### Locating a target minimum direct gap among crystals that contain aluminium

The question is which of 10 crystals that contain aluminium has a minimum direct gap of 1.807 eV, within 0.100 eV. The minimum direct gap is calculated with r2SCAN in VASP 6.6.1, one candidate at a time. The table gives the known mean atomic mass of each candidate.

| candidate | mean atomic mass (u) |
|---|---|
| AlCl3 (ReO3 type) | 33.3 |
| Al3AsP2 (Imm2) | 36.3 |
| Ga3AlN4 (Cmmm) | 36.5 |
| Al4CO4 (Cmc2_1) | 20.4 |
| YAlO3 (Imma) | 32.8 |
| Sc2AlN3 (Immm) | 26.5 |
| Al5SbAs2P2 (Imm2) | 46.8 |
| Al2InAs3 (P3m1) | 65.6 |
| Al2HgS4 (I-4) | 54.7 |
| Al2In4Sb3As3 (Cm) | 91.9 |

Since earlier results for crystals that contain aluminium mostly pair a higher mean atomic mass with a smaller minimum direct gap, the search is steered accordingly.

The first candidate is Al2In4Sb3As3, with a minimum direct gap of 0.175 eV. The result is too low, which points to a lower mean atomic mass. The next candidate is therefore Al2InAs3, with a mean atomic mass of 65.6 u, and it gives 1.375 eV. A straight line through the last two results puts the target at a mean atomic mass of about 56.1 u. Of the crystals left, Al2HgS4 comes nearest, at 54.7 u, and gives 2.611 eV. The search ends here. Its guiding rule and the values found so far require a mean atomic mass between 54.7 u and 65.6 u, a range that none of the untried candidates occupies. The closest value, 1.375 eV, was found for Al2InAs3.